Which biaxial strain in the (11-20) plane gives Cd4Hg2Se5S (P3m1) the wanted density

At which biaxial strain in the (11-20) plane does the density of Cd4Hg2Se5S (P3m1) reach 6.41 g/cm³, within 0.01 g/cm³? We answer this with PET-OMAD-S calculations in UPET 0.3.1. We can run calculations only at -0.8, 0, +0.8 and +1.6 %.

The search begins at 0 %, with a result of 6.37 g/cm³. The value so far is too low. Since stretching a crystal usually lowers its density, the search moves to -0.8 %, which gives 6.41 g/cm³. This value falls within the tolerance, and the search concludes.